Which of 8 point defects in crystals that contain selenium has a change in volume per atom of -1.2 %, within 0.1 %? The change in volume per atom was calculated with r2SCAN+rVV10 in VASP 6.6.1, one candidate at a time. Previous calculations already provide the distance to the site's neighbours for all candidates. They are collected in the table.

```
candidate  crystal structure                      defect  mean distance to neighbours (Å)
NiTeSe                  P3m1  Co-doped, cell of 27 atoms                            2.447
GeSe                    Pnma                    6.25% Pt                            2.437
Pt2Se3S                 P3m1                    8.33% Br                            2.680
TaWSe2S2                P3m1                       25% P                            2.298
MoSe2               P6_3/mmc                      25% Ca                            2.882
ZrSe2              CdI2 type  Au-doped, cell of 27 atoms                            2.667
GeBi2Se4                 R3m  Li-doped, cell of 28 atoms                            2.585
InSe                     R3m  Ni-doped, cell of 28 atoms                            2.570
```

Within point defects in crystals that contain selenium, the distance to the site's neighbours and the change in volume per atom have mostly risen together in earlier results: a larger distance to the site's neighbours, a larger change in volume per atom. That helps decide where to look.

1. First in line is MoSe2 with 25% Ca. Its change in volume per atom is 5.6 %.
2. The result lies above the target. We therefore moved to a smaller distance to the site's neighbours and tried Co-doped NiTeSe (2.447 Å), which gives 0.1 %.
3. A straight-line estimate through the last two results lands at a distance to the site's neighbours of about 2.344 Å. Since TaWSe2S2 with 25% P, at 2.298 Å, is closest among the rest, it was run next and gave -3.3 %.
4. The last two results, joined by a straight line, suggest a distance to the site's neighbours of about 2.390 Å. The nearest candidate still available is GeSe with 6.25% Pt at 2.437 Å. It gives -1.2 %.

This crystal is the one we were looking for, so the search stops here.